**Selection of a crystal by bulk modulus from crystals of three elements**

The question is which of 12 crystals of three elements has a bulk modulus of 38 GPa, within 2 GPa. The bulk modulus is calculated with rVV10 in the unnamed code, one candidate at a time.

Earlier calculations give the volume per atom for each candidate, as shown below.

```
candidate         volume per atom (Å³)
ZnMoO4 (C2/c)                     12.3
WMoSe6 (Amm2)                     25.6
TiPdS4 (P2/m)                     19.4
Ti2Te2C (I4/mmm)                  23.0
WMoSe4 (P-6m2)                    21.4
Ga2SeS4 (C2/m)                    22.8
Mo2Te3Se (P3m1)                   25.2
Ge2SeS (P1)                       23.7
Cd2SeS (P4/mmm)                   22.6
Ge3I5Br (P3m1)                    35.5
W3Te2S4 (P1)                      21.5
GeSnO4 (Cmmm)                     11.3
```

In earlier results for crystals of three elements, the bulk modulus mostly falls as the volume per atom rises, and this relation guided which candidate came next. For Cd2SeS, the first crystal calculated, the bulk modulus is 67 GPa. As the value is above the target, WMoSe6 is chosen next for its larger volume per atom of 25.6 Å³, and it gives 35 GPa. The straight line connecting the two most recent results reaches the target at a volume per atom of about 25.3 Å³, so Mo2Te3Se, with 25.2 Å³, is calculated next. It gives 42 GPa. The search ended without a match. Taken together, the results and the rule that guided the search place the sought crystal at a volume per atom between 25.2 Å³ and 25.6 Å³, yet none of the remaining candidates falls within that interval. The closest value obtained was that of WMoSe6, at 35 GPa.